**Finding the biaxial strain in the (001) plane that gives Zr5TiN6 (Pmmm) a chosen mean nearest-neighbour distance**

For Zr5TiN6 (Pmmm), we search for the biaxial strain in the (001) plane that brings the mean nearest-neighbour distance to 2.2148 Å, allowing a deviation of 0.0040 Å. All runs use PET-OMat-S in UPET 0.3.1. Only the following settings are available for runs: -3, -2, -1 and 0 %.

The run at 0 % comes first and gives 2.2523 Å.

The value so far is too high. Since stretching a crystal usually moves its atoms apart, the next setting should be -2 %. The run at -2 % gives 2.2245 Å.

A straight line through the last two runs reaches the target at about -2.7 %. The nearest available setting is -3 %, which gives 2.2070 Å.

We are left with two neighbouring settings, -3 % and -2 %, whose results bracket the target of 2.2148 Å without either falling within the tolerance. The closer result belongs to -3 %: 2.2070 Å. A straight line through both results meets the target at about -2.6 %.